Biaxial strain in the (001) plane as a control on the density of MnIr (P4/mmm)

The aim is to find the biaxial strain in the (001) plane at which MnIr (P4/mmm) attains a density of 15.68 g/cm³, to within 0.04 g/cm³. Calculations with SCAN in VASP provide the answer. Only the settings -2.4, -1.2, 0, +1.2 and +2.4 % enter the calculations, so the answer must come from among them.

A first run at 0 % returns 15.89 g/cm³.

The search now has a value that is too high. Because stretching a crystal usually lowers its density, it turns to +1.2 %, and this run produces 15.70 g/cm³.

The value now falls within the tolerance, which ends the search after two runs.